We look for the pressure at which the density of RuO2 (rutile) reaches 7.31 g/cm³, within 0.01 g/cm³, and answer this with PBEsol calculations in VASP 6.6.1. We restrict the search to 0, 3, 6 and 9 GPa, since the setup allows runs at these settings only.

We begin with a run at 0 GPa, which gives 7.16 g/cm³. The last run leaves the value too low. It is known that pressure raises the density. Accordingly, the next run takes 6 GPa, giving 7.31 g/cm³. This is within the tolerance, so the search ends.